### Locating a crystal with a specified longitudinal speed of sound among crystals of space group Cmmm that contain oxygen

Target: a longitudinal speed of sound of 5.78 km/s, within 0.10 km/s, among 12 crystals of space group Cmmm that contain oxygen. Candidates are calculated sequentially with SevenNet-l3i5 in SevenNet. Earlier calculations give the following values of mean nearest-neighbour distance for the candidates.

<table>
<tr><th>candidate</th><th>mean nearest-neighbour distance (Å)</th></tr>
<tr><td>Ba2SrNb3O9</td><td>2.232</td></tr>
<tr><td>Zr2TiSiO8</td><td>1.905</td></tr>
<tr><td>Lu3TaO7</td><td>2.079</td></tr>
<tr><td>Ba3Nb2SnO9</td><td>2.253</td></tr>
<tr><td>ScTaO4</td><td>2.014</td></tr>
<tr><td>HfTeO4</td><td>2.118</td></tr>
<tr><td>ZrSiO4</td><td>1.869</td></tr>
<tr><td>ScNbO4</td><td>2.025</td></tr>
<tr><td>Zn2SeO</td><td>2.131</td></tr>
<tr><td>Ir3RuO8</td><td>1.977</td></tr>
<tr><td>Ba3Zr2HfO9</td><td>2.285</td></tr>
<tr><td>HfGeO4</td><td>1.956</td></tr>
</table>

For crystals of space group Cmmm that contain oxygen, earlier calculations indicate that a lower longitudinal speed of sound mostly accompanies a larger mean nearest-neighbour distance. The candidates are ranked accordingly.

1. The first candidate is Zn2SeO, with a calculated longitudinal speed of sound of 4.40 km/s.
2. Too low. The next choice is Ir3RuO8, whose mean nearest-neighbour distance of 1.977 Å is smaller, and it yields 5.93 km/s.
3. Linear estimate for the mean nearest-neighbour distance at the target: about 1.992 Å. Nearest remaining candidate: ScTaO4, at 2.014 Å, giving 6.88 km/s.
4. Unexpectedly, ScTaO4 moves the result away from the target, indicating that more than the mean nearest-neighbour distance is at work. Further candidates are therefore calculated. Since the value is too high, HfTeO4 is tried next because of its larger mean nearest-neighbour distance of 2.118 Å. Its result is 5.78 km/s.

The value is close enough to 5.78 km/s, so this is the crystal required.